To find, among 12 crystals that contain titanium, the one with a formation energy of −3.145 eV/atom, within 0.100 eV/atom, I calculated the candidates one by one using PBE in VASP 6.6.1. Each candidate's mean nearest-neighbour distance was already available from earlier calculations, and the table below lists them.

```
candidate	mean nearest-neighbour distance (Å)
TiIn (CsCl type)	2.933
TiTa2WC2N2 (P3m1)	2.205
BaTiSb2 (I4/mmm)	3.078
Ti2N (R-3m)	2.079
Ti2Al2Ni2CuRu (P4mm)	2.573
Zr2HfTiS8 (C222)	2.477
Ca2TiSnO6 (P4/mmm)	2.116
TiNbTe2Se2 (Pm)	2.644
Zr2TiSiO8 (I-4m2)	1.797
HfTi2O6 (C222)	1.835
TiTaNb2N4 (R3m)	2.176
TiAs (rock salt)	2.595
```

Since earlier results for crystals that contain titanium show that a larger mean nearest-neighbour distance mostly comes with a higher formation energy, I let this guide the choice.

1. The first candidate was Ca2TiSnO6, with a formation energy of −2.576 eV/atom.
2. Being too high, the result pointed to a crystal with a smaller mean nearest-neighbour distance. That was HfTi2O6, at 1.835 Å, with a result of −3.125 eV/atom.

This is therefore the crystal the search was meant to find, reached after two runs.